Target longitudinal speed of sound: a search among crystals of space group Pmmm

Which of 13 crystals of space group Pmmm has a longitudinal speed of sound of 4.081 km/s, within 0.200 km/s? The longitudinal speed of sound is calculated for one candidate at a time, with PET-MAD-S 1.6 in UPET. Each candidate's mean atomic mass is known in advance:

| candidate | mean atomic mass (u) |
|---|---|
| ZrNb3C4 | 52.2 |
| CaZn2BiP | 82.2 |
| TiVSi2 | 38.7 |
| Nb3AgPtW3 | 141.6 |
| TiVGe2 | 61.0 |
| TiTaW2 | 149.1 |
| ZrTi3Si4 | 43.4 |
| ZnGaCuSb2 | 88.4 |
| Sc2Cu3Ru3C2 | 60.8 |
| Cs2Pb2Br3Cl3 | 102.6 |
| Ta3Al5 | 84.7 |
| CdHg2SnSe4 | 118.5 |
| CsPbICl2 | 107.6 |

For crystals of space group Pmmm, earlier results link mean atomic mass and longitudinal speed of sound. A higher mean atomic mass mostly means a lower longitudinal speed of sound. The next candidate is chosen on that basis.

Cs2Pb2Br3Cl3 is calculated first. It gives 2.805 km/s. The value is too low, so the search moves to a lower mean atomic mass. CaZn2BiP has 82.2 u, and its result is 3.952 km/s. This is the crystal the search was for. The search ends.